**Looking through crystals of three elements for a given minimum direct gap**

The task here is to find, among 12 crystals of three elements, a crystal whose minimum direct gap is 1.6 eV within 0.2 eV. Each candidate is calculated in turn with HSE06 in the unnamed plane-wave code. The table below lists the volume per atom of each candidate, as known from earlier calculations.

| candidate | structure | volume per atom (Å³) |
|---|---|---|
| Cd5S4O | I-4m2 | 23.3 |
| Sr3PbO4 | Pm-3m | 17.2 |
| CaSnO3 | R-3 | 13.3 |
| GeSnO4 | I4_1md | 10.7 |
| ZnSnO3 | R-3 | 11.4 |
| GaCuS2 | I-42d | 19.0 |
| In4AsP3 | P3m1 | 26.4 |
| Ga3PN2 | Cmc2_1 | 13.9 |
| ScNbO4 | P2/c | 11.6 |
| MgTiF6 | R-3 | 14.2 |
| BiVO4 | I4_1/a | 12.7 |
| ZnGeSe3 | R-3 | 24.1 |

Among crystals of three elements, a larger volume per atom mostly goes with a smaller minimum direct gap, as earlier results show. This tells us which candidates to try first.

We begin with ZnGeSe3, whose minimum direct gap comes out at 0.8 eV.

To raise the value, the next candidate is Cd5S4O, with a smaller volume per atom, namely 23.3 Å³. Its result is 1.7 eV.

This value lies within the tolerance of the target, so this crystal is the one we were looking for.